The aim is to determine at which biaxial strain in the (100) plane the mean nearest-neighbour distance of Si3Ge3N8 (Cc) reaches 1.768 Å, within 0.001 Å. This is addressed with calculations at the PBEsol level in VASP. Calculations are available only at -1.5, -1, -0.5 and 0 %.

Initially, a run is made at −1.5 %. It returns 1.759 Å. The value obtained so far is too low. Since stretching a crystal usually moves its atoms apart, the next setting is −0.5 %, which gives 1.765 Å. A straight line through the last two runs reaches the target at about 0.00 %. The nearest available setting lies at 0 %, where the result is 1.768 Å. This satisfies the tolerance. The search therefore ends, having required three runs in total.